## Finding a crystal with a chosen formation energy among crystals of the CsCl type

The search looks among 11 crystals of the CsCl type for one with a formation energy of -0.7972 eV/atom, to within 0.0300 eV/atom. Candidates are calculated one after the other with revPBE in SIESTA. For each candidate, the mean nearest-neighbour distance is already known from earlier calculations:

```
candidate	mean nearest-neighbour distance (Å)
ZrRh	2.87
ZrOs	2.85
ZrIr	2.87
AlRu	2.61
LiZn	2.67
ZrCu	2.84
FeNi	2.50
YHg	3.20
YCu	3.02
ZrPt	2.91
WMo	2.76
```

For crystals of the CsCl type, earlier results suggest that the formation energy is mostly lower where the mean nearest-neighbour distance is larger. The choice of candidates follows this trend.

Starting with FeNi, the formation energy comes out at 0.0447 eV/atom. The result is above the target. The next candidate, ZrPt, has a larger mean nearest-neighbour distance of 2.91 Å and gives -0.9326 eV/atom. A linear estimate places the target at a mean nearest-neighbour distance of about 2.85 Å. The nearest candidate still available is ZrOs, with 2.85 Å, and its result is -0.5627 eV/atom. To bring the value down, a crystal with a larger mean nearest-neighbour distance is chosen: ZrRh, at 2.87 Å. It gives -0.7734 eV/atom. That matches the target of -0.7972 eV/atom, and the search stops with this crystal.